Formation energy search among crystals that contain rhenium

Task: find which of 10 crystals that contain rhenium has a formation energy of −0.156 eV/atom, within 0.020 eV/atom. Formation energy calculated one candidate at a time with r2SCAN+D3(BJ) in VASP. Known values of volume per atom from previous calculations, per candidate:

| candidate | structure | volume per atom (Å³) |
|---|---|---|
| ReMoSe4 | P2_1/m | 20.768 |
| TiReTe2S2 | P3m1 | 22.269 |
| Nb2ReWS8 | Pmm2 | 18.389 |
| ReMoS4 | Cc | 17.720 |
| ReMoTe4 | P2_1/m | 25.571 |
| ReMoSeS3 | Pm | 18.313 |
| ReMoS4 | P2_1/m | 18.137 |
| Re4Se5S3 | Cm | 19.682 |
| ReMoSe2S2 | P3m1 | 18.951 |
| Re2Mo2Te5S3 | Pm | 22.868 |

Among crystals that contain rhenium, those with a larger volume per atom have mostly had a higher formation energy in earlier results, so the search uses volume per atom as a guide.

The first candidate, TiReTe2S2, gives −0.585 eV/atom.

To bring the result up, ReMoTe4 is calculated next, with a larger volume per atom of 25.571 Å³. It gives −0.142 eV/atom.

This crystal fits. No further candidates checked.